## Si2GeSn3N8 (Pm): finding the biaxial strain in the (100) plane that gives the wanted band gap

We look for the biaxial strain in the (100) plane at which the band gap of Si2GeSn3N8 (Pm) reaches 0.920 eV, within 0.008 eV, and answer this with PBE calculations in VASP. At present the workflow accepts just the settings -1, 0, +1 and +2 %.

The first run, at 0 %, gives 1.049 eV. We are above the target, but one result cannot show the direction. A second run at −1 % gives 1.084 eV. We moved the wrong way. A run on the other side, at +2 %, gives 0.920 eV. This is within the tolerance, so the search ends.